### Adjustment of the biaxial strain in its plane to reach a chosen minimum direct gap for MoS2 (single layer)

This workflow searches for the biaxial strain in its plane that brings the minimum direct gap of MoS2 (single layer) to 1.676 eV (tolerance 0.030 eV). Each run is a PBEsol calculation in VASP 6.6.1. No intermediate settings are available, as runs are limited to -2.4, -1.2, 0, +1.2 and +2.4 %.

The first run, at 0 %, gives 1.815 eV. The value is above the target. With only one point, the direction is not yet known, so the next run is at −2.4 %, giving 2.127 eV. The last two runs, joined by a straight line, point to about +1.1 %. Running at the nearest available setting, +1.2 %, gives 1.674 eV. That is within the tolerance of the target value, and no further runs are needed.

For reference, the runs are tabulated below in the sequence in which they were made.

| strain (%) | minimum direct gap (eV) |
|---|---|
| 0 | 1.815 |
| −2.4 | 2.127 |
| 1.2 | 1.674 |